# Search among crystals that contain iron for a target maximum atomic spin moment

We search 11 crystals that contain iron for a maximum atomic spin moment of 2.4 μB within 0.1 μB. The maximum atomic spin moment of each candidate is calculated separately with LDA in SIESTA. The crystal structures had been relaxed beforehand with a different method, r2SCAN.

The table below gives the density of states near the Fermi level of each candidate. All values come from earlier calculations.

| candidate | DOS within 0.2 eV of the Fermi level (states/eV per atom) |
|---|---|
| FeNi6Pd (P4/mmm) | 1.196 |
| CaFeSbF (P4/nmm) | 0.302 |
| Sr2TaFeO6 (P4/mmm) | 0.269 |
| Mg2FeBr6 (Fm-3m) | 0.818 |
| Ba2TaFeO6 (P4/mmm) | 0.245 |
| BaHfFe2O6 (R32) | 0.538 |
| Ba2NbFeO6 (P4/mmm) | 0.262 |
| HfFe2PbO6 (R32) | 0.625 |
| FeCo3Ni (R3m) | 1.236 |
| TaFePb2O6 (P4/mmm) | 0.312 |
| Ca2TaFeO6 (P4/mmm) | 0.279 |

The choice of candidates is guided by earlier results for crystals that contain iron. In these, the maximum atomic spin moment is mostly smaller when the density of states near the Fermi level is higher.

The first candidate is CaFeSbF, with a maximum atomic spin moment of 2.6 μB. The value lies above the target. The next choice is BaHfFe2O6, with a higher density of states near the Fermi level of 0.538 states/eV per atom. It gives 3.2 μB. The rule of thumb fails for BaHfFe2O6, whose result moved away from the target. The density of states near the Fermi level does not account for everything. Since the value is too high, FeCo3Ni is taken next for its higher density of states near the Fermi level of 1.236 states/eV per atom. The result is 2.4 μB. The result agrees with the target of 2.4 μB within the tolerance. This crystal is the one looked for.